## Share of Ti replaced by Sn as a handle on the mean nearest-neighbour distance of MgTi2O5 (Cmcm)

In this exercise, the share of Ti replaced by Sn is varied until the mean nearest-neighbour distance of MgTi2O5 (Cmcm) lies within 0.007 Å of 1.904 Å. The mean nearest-neighbour distance is calculated with SevenNet-l3i5 in SevenNet. The settings that can be run are 0, 25, 50, 75 and 100 %, and nothing in between.

The first run, at 75 %, gives 2.001 Å. At this point the result is too high, but one run cannot show the direction. A second run at 50 % yields 1.964 Å. A straight line through the last two runs reaches the target at about 9 %. The nearest available setting is 0 %, which gives 1.903 Å. Since this is within the tolerance, no further runs are needed. In total the search took three runs.